The search covers 17 sheets that contain selenium. The goal is a minimum direct gap of 1.80 eV within 0.06 eV, calculated for each candidate in turn with r2SCAN+D3(BJ) in VASP. Previous calculations supply the mean nearest-neighbour distance of all candidates, listed below.

```
candidate,form,mean nearest-neighbour distance (Å)
AlSe,3 layers,2.4483
Al8Te2Se3S3,2 layers,2.4228
Sb2Te2Se,3 layers,2.9500
Ga2TeSe,"turned 180°, Se over a hollow",2.4967
GaInSe2,"turned 180°, Se over Se",2.5547
W2SnSe2S4,2 layers,2.4622
MoSe2,3 layers,2.5345
GeSn3Se8,2 layers,2.6471
WSe2,4 layers,2.5310
Hf4TiSe10,single layer,2.6294
W2Mo2Se3S5,single layer,2.4306
In2SeS,"parallel, S over Se",2.5828
SnSe2,2 layers,2.7122
Bi2Te2Se,"parallel, Te over Se",3.0162
GaIn3Se4,2 layers,2.5707
Hf2TeSeS2,2 layers,2.6113
PtSnSe2S2,3 layers,2.4664
```

Past results for sheets that contain selenium guide the search. In these crystals a larger mean nearest-neighbour distance mostly means a smaller minimum direct gap.

The first candidate is GaInSe2, and its minimum direct gap comes out as 1.69 eV. That is too low, so the next candidate has a smaller mean nearest-neighbour distance: WSe2, with 2.5310 Å. It gives 1.63 eV. The result for WSe2 moves away from the target, against the rule of thumb, so the mean nearest-neighbour distance is not all that counts. The search continues. Since the value falls short of the target, PtSnSe2S2 comes next, with a smaller mean nearest-neighbour distance of 2.4664 Å. It gives 1.40 eV. Contrary to the rule, PtSnSe2S2 moves away from the target. So the mean nearest-neighbour distance is only part of the picture, and the search goes on. Since the value falls short of the target, W2Mo2Se3S5 comes next, with a smaller mean nearest-neighbour distance of 2.4306 Å. It gives 1.77 eV. That matches the target of 1.80 eV, and the search ends after four runs.